The target is a change in volume per atom of −0.9 % for SiGe8C7 (P3m1), with an accepted deviation of 0.1 %. The required pressure is found from a series of r2SCAN+rVV10 calculations in VASP 6.6.1. Runs are possible at the following settings only: 0.5, 1, 1.5 and 2 GPa.

A first calculation at 1.5 GPa yields −2.3 %. With the value too low and the direction unknown, the next run is placed at 2 GPa, where −3.0 % is found. From a linear estimate based on the last two results, the target is expected near 0.50 GPa. The closest setting that can be used is 0.5 GPa, where −0.9 % is obtained. The search therefore ends, the target of −0.9 % having been reached within the tolerance after three runs.

For reference, all runs are tabulated below in order of execution.

| pressure (GPa) | change in volume (%) |
|---|---|
| 1.5 | −2.3 |
| 2 | −3.0 |
| 0.5 | −0.9 |